The maximum zone-centre phonon frequency without LO shift of ZnCdO2 (P3m1) depends on the biaxial strain in the (0001) plane. We look for the biaxial strain in the (0001) plane at which it equals 516.6 cm⁻¹, within 2.0 cm⁻¹. All runs use PET-MAD-S 1.6 in UPET. The calculations are limited to the settings 0, +1.5, +3 and +4.5 %.

Start with a run at 0 %. This gives 541.4 cm⁻¹.

The first setting lies at the end of the range. Its value is too high. So the search continues on the one side that is left, with +3 %. This gives 517.1 cm⁻¹. This lies within the tolerance, so we are done.